Picking a crystal from crystals of space group P6_3/mmc to match a set volume per atom

Problem: which of 15 crystals of space group P6_3/mmc has a volume per atom of 16.968 Å³, within 0.500 Å³? I calculate the volume per atom with PET-OMat-S in UPET 0.3.1, one candidate at a time. Known in advance is the mean atomic mass of each candidate, as follows.

```
candidate  mean atomic mass (u)
K3Sb                       59.8
Zr4Al3C6                   39.8
HfAl2                      77.5
Nb4SiC3                    54.5
HfSi                      103.3
Nb4GeC3                    60.0
TiAlAu                     90.6
AlInSe3                    75.7
NbFe2                      68.2
CuScO2                     35.1
Sr3ReH7                    41.5
C                          12.0
GdCrGe3                    85.4
Ga2CS                      45.9
Mn2Sn                      76.2
```

In earlier results for crystals of space group P6_3/mmc, the volume per atom is mostly larger when the mean atomic mass is higher. This tells me which candidate to try. I begin with NbFe2 and get a volume per atom of 13.074 Å³. Too low. I move to a higher mean atomic mass and choose HfAl2 (77.5 u), which gives 17.306 Å³. That matches the target of 16.968 Å³ within the tolerance, so I stop here.